Task: find the pressure at which the density of YRh (CsCl type) reached 8.03 g/cm³, within 0.03 g/cm³. Calculations were run with PBE in VASP. Runs were possible only at 0, 2, 4 and 8 GPa.

Run 1 was made at 4 GPa and gave 8.15 g/cm³. Since the value was too high and pressure raises the density, the setting was moved to 0 GPa. That run gave 7.88 g/cm³.

The last two results, joined by a straight line, put the target near 2.2 GPa. The next run was at 2 GPa, the closest available, and gave 8.02 g/cm³. The result lay within the tolerance, so the search stopped there.